We look for a crystal with a Debye temperature of 221 K, give or take 10 K, among 15 crystals that contain aluminium. Each candidate is calculated in turn with PBEsol in VASP.

The table below gives the mean nearest-neighbour distance for each candidate, taken from earlier calculations.

| candidate | mean nearest-neighbour distance (Å) |
|---|---|
| AlGa2InAs4 (P-4m2) | 2.4820 |
| InAlSb2 (P3m1) | 2.7209 |
| TiAlAu (half-Heusler) | 2.6137 |
| AlB4Sb4N (R3m) | 2.0892 |
| AlGaIn2Sb4 (P3m1) | 2.7055 |
| Al4InSb4P (I-4) | 2.5465 |
| Al2InNi3 (P-3m1) | 2.4649 |
| Al4AsPN2 (P-42m) | 2.0704 |
| AlIn3SbAs3 (P3m1) | 2.6202 |
| Lu2NbAlO7 (Cm) | 1.8796 |
| Al2GaCu3O6 (C2/m) | 1.8733 |
| Al5Mo (R32) | 2.7113 |
| Al2BBiO6 (C2) | 1.6369 |
| AlInAsP (P3m1) | 2.4358 |
| AlPt5P (P4/mmm) | 2.5218 |

In crystals that contain aluminium, as earlier results show, the Debye temperature mostly decreases as the mean nearest-neighbour distance becomes larger. This served as our guide in the search.

We start with Al2BBiO6, which gives 426 K. Too high, so we move to a larger mean nearest-neighbour distance. The candidate AlB4Sb4N has 2.0892 Å and gives 455 K. Against expectation, AlB4Sb4N took us further from the target. The mean nearest-neighbour distance is clearly not the only factor, so we keep searching. To bring the value down, we take InAlSb2, which has a larger mean nearest-neighbour distance (2.7209 Å). This gives 229 K. This crystal therefore meets the requirement, which completes the search after three runs.